**Searching over share of Si replaced by Ge for a target formation energy in NaGaSi2O6 (C2/c)**

Our question: at what share of Si replaced by Ge does the formation energy of NaGaSi2O6 (C2/c) reach -2.17 eV/atom, within 0.03 eV/atom? We answer it with PBEsol calculations in Quantum ESPRESSO. The available settings are 0, 25, 50, 75 and 100 %. No values in between can be computed here.

We start at 75 %. The result is -2.01 eV/atom. That is too high. One run does not tell us which way to go. So we make a second run, at 100 %. It gives -1.84 eV/atom. A linear estimate from the last two runs puts the target near 51 %. We take the closest setting we have, 50 %. The result is -2.18 eV/atom. That meets the tolerance. No further runs are needed.